Target: an effective electron mass of 0.15 mₑ ± 0.01 mₑ, sought among 10 crystals that contain indium. Each candidate is a separate GLLB-SC calculation in GPAW. Structures were taken as relaxed with r2SCAN prior to the calculations reported here. Previous calculations supply the minimum direct gap of each candidate, shown in the table that follows.

```
candidate   structure  minimum direct gap (eV)
ScInSiGeO7         P1                      6.2
Ga2InP3          P3m1                      1.8
InCuO2           R-3m                      2.0
NaInTe2        I4/mcm                      1.7
Al2GaInP4          Pm                      2.5
Al2GaInO6          R3                      5.9
InTlS2           R-3m                      2.0
In2Sn2O7        Fd-3m                      2.1
InAlSb2          P3m1                      0.9
Sc3InO6            Pm                      5.3
```

The choice was guided by earlier results for crystals that contain indium: where the minimum direct gap is larger, the effective electron mass is mostly larger as well.

The search begins with Sc3InO6, whose effective electron mass comes out at 0.57 mₑ. The value is above the target, so InAlSb2 is chosen for its smaller minimum direct gap of 0.9 eV. Its result is 0.06 mₑ. Draw a straight line through the last two results. It reaches the target near a minimum direct gap of 1.7 eV. The closest remaining candidate is NaInTe2 (1.7 eV), and it gives 0.26 mₑ. The search was closed at this point. Its rule, together with the values found so far, narrows the minimum direct gap of the crystal sought to between 0.9 eV and 1.7 eV. None of the candidates still untried lies within that range, and the closest result remains InAlSb2's, at 0.06 mₑ.